**Which biaxial strain in the (110) plane yields the wanted strain normal to the plane for AlPt3 (Cu3Au type)**

At what biaxial strain in the (110) plane does AlPt3 (Cu3Au type) have a strain normal to the plane of -0.6 %, within 0.1 %? LDA runs in SIESTA 5.4.2 are used to find out. At -1.6, -0.8, +0.8 and +1.6 % a run is possible, and at no other setting.

At -1.6 %, the first result is 1.6 %. The value so far is too high. Since a crystal that is stretched in a plane usually gets thinner across it, the next setting is -0.8 %. It gives 0.7 %. Drawing a straight line through the last two results puts the target at about +0.36 %. The run at +0.8 %, the nearest setting, gives -0.6 %. Close enough to -0.6 %. The search stops after three runs.